Target: a Debye temperature of 359.43 K for AlPt (P2_13), within 1.00 K. Setting varied: pressure. Each run is calculated with PBEsol in VASP. Runs are available only at the following settings: 0, 2.5, 5 and 7.5 GPa.

The first run, at 0 GPa, gives 345.15 K.

With the first run at an end of the range and its value too low, only one direction is left to explore. The workflow continues with 5 GPa: 358.94 K.

The result matches the target 359.43 K within the tolerance, so no further runs are needed.